This example asks at which pressure the volume per atom of W2MoO9 (P4/mmm) equals 13.068 Å³, to within 0.020 Å³. We answer it by calculations in SIESTA with LDA. Calculations are available only at the following settings: 0, 2, 4 and 8 GPa.

The search begins at 0 GPa, where the result is 13.460 Å³. The value so far is too high. Since pressure lowers the volume per atom, the next setting should lie on the side this indicates, so we try 2 GPa. It gives 13.361 Å³. If we draw a straight line through the last two results, it meets the target near 7.9 GPa. We run at 8 GPa, the closest setting available, and obtain 13.079 Å³. The search therefore ends after three runs, since the result is within the tolerance.

The runs described above are set out in the next table, in the same order in which they were carried out.

| pressure (GPa) | volume per atom (Å³) |
|---|---|
| 0 | 13.460 |
| 2 | 13.361 |
| 8 | 13.079 |